Search over pressure for a target change in volume per atom in Ba2FePbO6 (Fm-3m)

Using VASP 6.6.1 with TM, we locate the pressure at which Ba2FePbO6 (Fm-3m) reaches a change in volume per atom of −5.596 % to within 0.300 %. The available settings are limited to 3, 6, 9 and 12 GPa.

At 12 GPa, the first calculation yields −7.191 %.

Since the first run starts from the edge of the range and gives too low a value, the search can only move one way. The run with 6 GPa follows and gives −3.967 %.

A linear estimate from the last two runs places the target near 9.0 GPa. We run the closest available setting, 9 GPa, and obtain −5.658 %.

This satisfies the tolerance, and the search concludes.